The aim is to identify, among 8 films that contain lead, a crystal with an ionisation energy within 0.1 eV of 1.7 eV. The ionisation energy is obtained with PBEsol in SIESTA for a single candidate at a time. All structures used here were first relaxed with PBE.

The table below gives, for each candidate, the band gap obtained in earlier calculations.

| candidate | crystal structure | film | band gap (eV) |
|---|---|---|---|
| SnPb4Se3S2(11-20) | R-3m | 4.3 Å | 1.44 |
| Sn2PbS3(10-10) | P-3m1 | 10.8 Å | 0.42 |
| CdPb2As2(100) | Cmc2_1 | 9.0 Å | 0.36 |
| MgBe2Pb2S5(100) | C2/m | 19.3 Å | 0.38 |
| SrCa2MgPb2(100) | Pmn2_1 | 5.1 Å | 0.34 |
| Pb3Se2S(11-20) | P-3m1 | 8.7 Å | 1.22 |
| PbSeO3(001) | P2_1/m | 12.8 Å | 3.16 |
| SrPbS2(001) | – | 12 Å, Pb at the surface | 1.41 |

Among films that contain lead, a larger band gap has generally gone together with a higher ionisation energy in earlier results, and the search makes use of this. For SrPbS2(001), the first candidate, the calculation yields 4.7 eV. Being too high, this result points to a crystal with a smaller band gap. The choice falls on SrCa2MgPb2(100) (0.34 eV), which yields 1.7 eV. This value agrees with the target of 1.7 eV within the tolerance, so this crystal is the one sought.